## Tuning the volume per atom of BaTiO3 (R3m) by biaxial strain in the plane normal to [001]

The aim of this series is to determine at which biaxial strain in the plane normal to [001] the volume per atom of BaTiO3 (R3m) reaches 12.89 Å³, within 0.02 Å³. Calculations with r2SCAN in the unnamed code are used to answer this. The available settings are limited to -0.66, 0, +0.4 and +0.77 %, and calculations at intermediate values are not possible.

The initial run was made at 0 % and produced 13.03 Å³.

Because stretching a crystal usually gives it more volume, a value that is too high indicates which side of the range to pursue. The run at -0.66 % was chosen on that basis and yields 12.88 Å³.

The search is therefore complete, having required two runs in total.